The task: among 14 crystals that contain vanadium, find one with a formation energy of -1.085 eV/atom, within 0.060 eV/atom. Each candidate is calculated in turn with PBEsol in VASP.

From earlier calculations, we already have the volume per atom for each candidate:

```
candidate           volume per atom (Å³)
Hf6NbVN8 (P2/m)                   10.893
VSn3Se2S6 (C2)                    23.019
Ta2V2CN3 (C2/m)                    9.597
VSnH (P-6m2)                      12.338
VWGe4 (P4/mmm)                    14.594
V4Co4SiGe3 (P-43m)                13.304
VPt3 (Cu3Au type)                 14.471
ScZrTaV (Pmm2)                    18.482
V2FeRu (P4/mmm)                   12.338
Nb2V2CN3 (Cmmm)                    9.729
ZrV4N5 (R-3m)                      9.105
V2AgHO6 (R3)                      10.412
VCu2Ge (P4/mmm)                   12.539
V3Te4 (P6_3/m)                    22.289
```

For crystals that contain vanadium, earlier results help. When the volume per atom is larger, the formation energy is mostly higher as well. The choice follows this trend.

1. Candidate one is VCu2Ge. Its calculated formation energy is -0.100 eV/atom.
2. That is too high. So a crystal with a smaller volume per atom comes next: ZrV4N5, whose volume per atom is 9.105 Å³. It gives -1.291 eV/atom.
3. Next comes a linear estimate: a volume per atom of about 9.699 Å³. That points to Nb2V2CN3, whose volume per atom is 9.729 Å³. It gives -1.024 eV/atom.
4. Above target, so the search turns to a smaller volume per atom. Ta2V2CN3 has 9.597 Å³ and gives -1.074 eV/atom.

The result matches -1.085 eV/atom within the tolerance. The search among the crystals stops here.